We want the biaxial strain in the (001) plane that brings the mean nearest-neighbour distance of ZrHfO4 (Pmmn) to 2.046 Å, allowing 0.001 Å either way. Calculations with PET-OMAD-S in UPET settle this. The workflow supports runs at -1.5, -0.75, 0, +0.75 and +1.5 % and at no other settings.

At 0 %, the first run gives 2.061 Å. The value so far is too high. Since stretching a crystal usually moves its atoms apart, the next setting to try is -0.75 %, which gave 2.053 Å. Drawing a straight line through the last two results puts the target at about -1.41 %. We run at -1.5 %, the closest setting available, and get 2.046 Å. That is inside the tolerance for a target of 2.046 Å, so we stop after three runs.